For ZnHg2Te3 (C2), the in-plane stress should come to 0.53 GPa, within 0.10 GPa. Calculations with PBEsol in the unnamed plane-wave code determine the biaxial strain in the (100) plane needed. Calculations are available only at the following settings: -2, -1, +1 and +2 %.

At -2 %, the result is -1.25 GPa.

The value so far is too low. Since more stretching needs more tensile stress, the next run moves to +1 %, which gives 0.48 GPa. That falls within the tolerance, which ends the search. It took two runs in total.